The formation energy of crystals of space group I2_12_12_1 that contain phosphorus: a screening for a specified value

Calculations with PBEsol in GPAW are used to find which of 12 crystals of space group I2_12_12_1 that contain phosphorus has a formation energy of 0.0801 eV/atom to within 0.0100 eV/atom, treating one candidate at a time.

For each candidate, the volume per atom has already been calculated. The values are as follows.

<table>
<tr><th>candidate</th><th>volume per atom (Å³)</th></tr>
<tr><td>AlIn3P4</td><td>24.0</td></tr>
<tr><td>ZnSiAsP</td><td>20.0</td></tr>
<tr><td>ZnSnSbP</td><td>26.3</td></tr>
<tr><td>ZnSnAsP</td><td>23.6</td></tr>
<tr><td>BeGeAsP</td><td>18.5</td></tr>
<tr><td>ZnPbSbP</td><td>27.5</td></tr>
<tr><td>CdSnAsP</td><td>26.4</td></tr>
<tr><td>ZnGeSbP</td><td>23.6</td></tr>
<tr><td>AlGa3As2P2</td><td>21.8</td></tr>
<tr><td>ZnSnBiP</td><td>27.5</td></tr>
<tr><td>In4As3P</td><td>27.3</td></tr>
<tr><td>MgSnAsP</td><td>26.1</td></tr>
</table>

Earlier results show a trend for crystals of space group I2_12_12_1 that contain phosphorus: those with a larger volume per atom mostly have a higher formation energy. Candidates are chosen with this in mind.

The first calculation concerns ZnGeSbP. Its formation energy comes out at −0.0369 eV/atom. As the value is too low, a candidate with a larger volume per atom is selected, namely ZnSnSbP, with 26.3 Å³. Its result is −0.0577 eV/atom. Contrary to the rule of thumb, the calculation for ZnSnSbP moved the result away from the target. The volume per atom is thus not all that matters, and further candidates are examined. As the value is too low, a candidate with a larger volume per atom is selected, namely ZnPbSbP, with 27.5 Å³. Its result is 0.0814 eV/atom. With this result inside the tolerance, the search identifies this crystal as the one sought.